Among 9 crystals of space group I-4 that contain nitrogen, we looked for a minimum direct gap of 1.078 eV, within 0.090 eV. The minimum direct gap was computed with HSE06@PBE in GPAW for one candidate at a time. The structures used here had been relaxed with LDA.

For each candidate, the table gives the known mean atomic mass.

```
candidate  mean atomic mass (u)
Ge5SnN8                    42.4
Mg2SiSnN4                  31.4
SiGe5N8                    35.9
HfGe5N8                    46.7
Hf5SiN8                    73.8
Zr5SiN8                    42.6
Si5GeN8                    23.2
Ga4Sb2PN                   70.9
ZrSi5N8                    24.6
```

Earlier results for crystals of space group I-4 that contain nitrogen show that those with a higher mean atomic mass mostly have a smaller minimum direct gap. We used this to guide the choice.

We began with Mg2SiSnN4, which gives 3.834 eV. To lower the result, we chose Ga4Sb2PN, whose mean atomic mass is higher (70.9 u). This gives 1.073 eV. Its value matches 1.078 eV within the tolerance, so this crystal is the one we looked for.